The aim is to find, among 14 crystals of space group Pm that contain nitrogen, one with a band gap of 0.804 eV (tolerance 0.100 eV). Candidates are calculated one by one using LDA in VASP 6.6.1. Geometry relaxation was done separately with PBEsol, and the resulting structures were used as they stood.

Known values of mean atomic mass for all candidates:

| candidate | mean atomic mass (u) |
|---|---|
| Ge3Sn3N8 | 49.01 |
| Al2Ga4Sb2PN3 | 54.11 |
| ZrSi4GeN8 | 27.73 |
| ScInN2 | 46.95 |
| RbYCdN2 | 62.96 |
| ZrSi2N4 | 29.06 |
| ZrHfCN | 73.93 |
| GeSn5N8 | 55.59 |
| TiSi2Ge3N8 | 31.00 |
| Si3Ge3N8 | 29.59 |
| Ta2NbCN2 | 82.47 |
| Si2Ge3SnN8 | 36.06 |
| Si5GeN8 | 23.22 |
| ZrSi2Ge3N8 | 34.10 |

Earlier work on crystals of space group Pm that contain nitrogen suggests that their mean atomic masses and band gaps mostly move in opposite directions, a higher mean atomic mass going with a smaller band gap. That guided the selection here.

The first candidate is Al2Ga4Sb2PN3, with a band gap of 0.000 eV. Too low. Moving to a lower mean atomic mass, the search takes ScInN2, at 46.95 u, which returns 1.383 eV. Taking the last two results as points on a straight line places the target at a mean atomic mass near 49.95 u. With 49.01 u, Ge3Sn3N8 is the nearest remaining candidate. It gives 0.785 eV. That matches 0.804 eV closely enough, so the search stops after three runs.